A search among crystals of two elements for a wanted value of maximum zone-centre phonon frequency without LO shift

Among 13 crystals of two elements, I looked for one with a maximum zone-centre phonon frequency without LO shift of 393 cm⁻¹ (within 10 cm⁻¹), calculating candidates one by one with r2SCAN in VASP 6.6.1.

The mean nearest-neighbour distance of each candidate is known from earlier calculations and is listed below.

```
candidate            mean nearest-neighbour distance (Å)
BaHg (CsCl type)                                  3.5996
SrSi2 (P4_332)                                    2.6827
CuO (rock salt)                                   2.0961
In2O (Pn-3m)                                      2.1795
Mg3P2 (Pn-3m)                                     2.5902
PtSb (NiAs type)                                  2.7724
BeCu2 (cubic Laves)                               2.4564
ZrV2 (cubic Laves)                                2.7428
SiSn2 (P3m1)                                      2.6382
Ir3Si (Cu3Au type)                                2.6929
PtO2 (Pnnm)                                       2.0098
ThSe (rock salt)                                  2.9718
Si7Pb (Amm2)                                      2.3869
```

Among crystals of two elements, a larger mean nearest-neighbour distance has generally gone together with a lower maximum zone-centre phonon frequency without LO shift in earlier results. The selection here is guided accordingly. Starting with BeCu2, the result is 435 cm⁻¹. Since the result is above the target, I chose a crystal with a larger mean nearest-neighbour distance, namely Mg3P2 (2.5902 Å), which gave 394 cm⁻¹. This crystal is accordingly the one that was being looked for, and no further candidates need to be examined.